The question is at which thickness of a film with (110) faces the surface energy of TiCo (CsCl type) reaches 2.777 J/m², within 0.005 J/m². Calculations with MEAM in LAMMPS 22 Jul 2025 answer it. Runs are possible only at the following settings: 4.2, 8.3, 12.5 and 16.6 Å.

At 8.3 Å, the first run gives 2.688 J/m².

This is below the target. A second point is needed to see the trend. It is taken at 16.6 Å and gives 2.777 J/m².

The tolerance is met. The search concludes with two runs in total.